**Looking through crystals that contain nitrogen for a crystal with a given formation energy**

Using VASP with optPBE-vdW, we go through 9 crystals that contain nitrogen, one at a time, to find a formation energy of −1.4192 eV/atom within 0.0800 eV/atom. Here is the volume per atom of each candidate, as found in earlier calculations.

| candidate | structure | volume per atom (Å³) |
|---|---|---|
| CdSiN2 | R-3m | 16.112 |
| Ta3VN2 | P3m1 | 12.972 |
| HfTaN2 | P6_3/mmc | 11.279 |
| CdGeN2 | R-3m | 17.045 |
| La2PN | P4/nmm | 24.470 |
| Te3C4N5 | P-1 | 17.350 |
| TiAlN2 | R-3m | 9.126 |
| Ag2C2SN2O | Pm | 18.378 |
| ZrTiW2N2 | Amm2 | 13.447 |

Among crystals that contain nitrogen, a larger volume per atom has mostly gone with a higher formation energy in earlier results, which helps us decide what to try. Our first calculation is for Ag2C2SN2O, and it gives a formation energy of −0.0765 eV/atom. Too high. We move to HfTaN2, whose volume per atom is smaller at 11.279 Å³, and get −1.4390 eV/atom. This is close enough, so the search ends with this crystal after two runs.